For Sr2H2BrCl (P4mm), the strain along [100] under uniaxial stress is sought at which the uniaxial stress equals 0.97 GPa to within 0.10 GPa. The calculations use LDA in SIESTA 5.4.2. Only the settings -1.6, -0.8, +0.8 and +1.6 % are available for runs.

At -1.6 %, the first calculation yields -1.12 GPa. It is known that more stretching needs more tensile stress. With the current value too low, this points to +0.8 % as the next setting, which gives 0.48 GPa. A linear estimate through the two latest runs gives about +1.54 %. The run at the nearest setting, +1.6 %, yields 0.98 GPa. This value meets the tolerance, and no further runs are needed.